**Identifying which of the films that contain titanium meets a set electron affinity**

This search looked for a crystal among 13 films that contain titanium whose electron affinity was 3.998 eV to within 0.100 eV. Each candidate was calculated separately with PBEsol in VASP. Values of band gap for each candidate, taken from earlier calculations, were as follows.

\begin{tabular}{lrrr}
\hline
candidate & crystal structure & film & band gap (eV) \\
\hline
TiGeO4(100) & Pmn2\_1 & 8.7 Å & 2.16 \\
TiSiO4(001) & P2/c & 4.5 Å & 1.47 \\
TiSiGeC(11-20) & P3m1 & 5.4 Å & 0.50 \\
Cs2TiCl6(111) & Fm-3m & 5.9 Å & 2.38 \\
La2MgTiO6(11-20) & R-3 & 5.6 Å & 3.43 \\
TiZnO3(0001) & R-3 & 4.6 Å & 2.77 \\
Sr2TiO4(100) & I4/mmm & 9.7 Å & 1.83 \\
SrCaTi2O6(100) & I-42m & 5.4 Å & 3.24 \\
Ti2GeSnO8(010) & Immm & 9.8 Å & 1.02 \\
Ti4SO7(100) & – & 12 Å, S at the surface & 1.48 \\
MgTiBi2O6(11-20) & R-3 & 8.5 Å & 1.65 \\
MgTiO3(0001) & R-3 & 4.6 Å & 3.46 \\
TiSnO4(100) & Pmn2\_1 & 9.2 Å & 1.47 \\
\hline
\end{tabular}

For films that contain titanium, earlier results indicated that electron affinity mostly fell as band gap rose, with a larger band gap giving a smaller electron affinity. Candidates were chosen accordingly. MgTiO3(0001) was calculated first and gave 1.548 eV. Since the last result fell short of the target, Sr2TiO4(100) was tried next, as its band gap of 1.83 eV was smaller. It gave 2.223 eV. Being too low, the value called for a crystal with a smaller band gap. TiSiGeC(11-20), at 0.50 eV, was chosen and gave 4.194 eV. Since the last result exceeded the target, Ti2GeSnO8(010) was tried next, as its band gap of 1.02 eV was larger. It gave 6.450 eV. The result for Ti2GeSnO8(010) moved away from the target, against the rule of thumb, so band gap was not all that counted. The search continued. To bring the value down toward the target, MgTiBi2O6(11-20) was taken next for its larger band gap of 1.65 eV. The result was 3.937 eV. This crystal met the tolerance, and the search ended with it. In total, five runs were made.